One at a time, 13 crystals that contain nickel are calculated with r2SCAN in VASP until one shows a density of 10.1 g/cm³, within 0.2 g/cm³.

Each candidate's mean atomic mass is known beforehand and appears in the table below.

| candidate | structure | mean atomic mass (u) |
|---|---|---|
| Fe3Ni3Pt2 | P-4m2 | 92 |
| NiPd5C2 | C2 | 77 |
| Al4NiCu2Pt | Pmmm | 61 |
| InNiAg2Au | R3m | 117 |
| NiMo | P4/mmm | 77 |
| Fe3Co2Ni | P-3m1 | 57 |
| MgNi2Sb | Heusler | 66 |
| MgCoNi2C | P4/mmm | 43 |
| Hf2CoNi2Si4 | Imm2 | 72 |
| NiRu3 | Pmm2 | 90 |
| HfNb2NiSi4 | Pm | 67 |
| Ni3PdGe4 | Pm | 72 |
| FeNi2Pd | R3m | 70 |

Earlier results for crystals that contain nickel show that those with a higher mean atomic mass mostly have a higher density, which guides the choice among these candidates.

The search starts with Ni3PdGe4, which gives 8.5 g/cm³. Next, because the value is too low, comes NiRu3, whose mean atomic mass of 90 u is higher. Its result is 11.7 g/cm³. Since the result is too high, the next candidate has a lower mean atomic mass. This is NiPd5C2, at 77 u, and it gives 10.1 g/cm³. The crystal thus meets the target within the tolerance, and the search ended.